**Finding the biaxial strain in the (001) plane that gives LiInSn2O6 (Pmm2) the wanted volume per atom**

The goal is a volume per atom of 13.751 Å³ for LiInSn2O6 (Pmm2), within 0.010 Å³. We change the biaxial strain in the (001) plane and calculate the volume per atom with PBEsol, using VASP. The available settings are -1.5, -1, -0.5 and 0 %. No other values can be used.

The first run is at -1.5 %. It gives 13.562 Å³. The current value is too low. Because stretching a crystal usually gives it more volume, the next setting is -0.5 %. This run gives 13.713 Å³. The result moved toward the target but did not reach it. So we go on to 0 % and get 13.785 Å³. Settings -0.5 % and 0 % sit next to each other. The target 13.751 Å³ falls between their results. Neither is close enough. The nearer one is 0 %, with 13.785 Å³. Drawing a line between them, we reach the target at about -0.24 %.